Suppose we want a crystal with a band gap of 1.217 eV, give or take 0.090 eV, among 9 crystals of 5 elements. We calculate the band gap of the candidates one by one with LDA, using CP2K. Keep in mind that a different method, PBEsol, was used to relax the crystal structures before these calculations were done. The mean atomic mass is already known for every candidate and is listed in the table below.

| candidate | structure | mean atomic mass (u) |
|---|---|---|
| Y2Sc4GaInN8 | Fmm2 | 40.9 |
| Sc2Al2GaInN6 | C2 | 34.4 |
| TiSi2GeN4O2 | P1 | 26.5 |
| In4Cu4Te3SeS4 | P1 | 81.5 |
| MgCdGeSnO6 | R3 | 42.4 |
| MgZnGeSnO6 | R3 | 37.7 |
| Cd2Hg6Te6SeS | R3m | 144.1 |
| NaLaZnCd3P4 | Pm | 68.8 |
| Al5In2Sb4AsP2 | Cm | 70.6 |

Earlier results for crystals of 5 elements show that those with a higher mean atomic mass mostly have a smaller band gap. We used this to guide our choice of candidates.

Our first choice is Sc2Al2GaInN6, with a calculated band gap of 1.916 eV. The result is above the target. Following the rule of thumb, we turn to a higher mean atomic mass and try NaLaZnCd3P4 (68.8 u), which gives 0.567 eV. From a linear estimate based on the last two results, a mean atomic mass of about 52.2 u should reach the target. The best match left is MgCdGeSnO6, at 42.4 u, which gives 1.874 eV. In all, three runs were made. Read together with the rule behind the search, their results put the mean atomic mass of the wanted crystal between 42.4 u and 68.8 u. No remaining candidate has a mean atomic mass in that range, so the search ends without a result. The closest was NaLaZnCd3P4, at 0.567 eV.